Ca (fcc): Fermi velocity controlled by shear strain between [001] and [110]

For Ca (fcc), the shear strain between [001] and [110] is sought at which the Fermi velocity equals 3.673 ×10⁵ m/s within 0.005 ×10⁵ m/s. All runs use PW91 in VASP 6.6.1. Runs exist for 0, +1.5, +3 and +4.5 % only.

Starting at 0 % yields 3.622 ×10⁵ m/s.
Too low a value at the very first setting, which lies at one end of the range, leaves settings on one side only. Of these, +3 % is tried next and gives 3.670 ×10⁵ m/s.
The search is complete after two runs, since the result lies within the tolerance.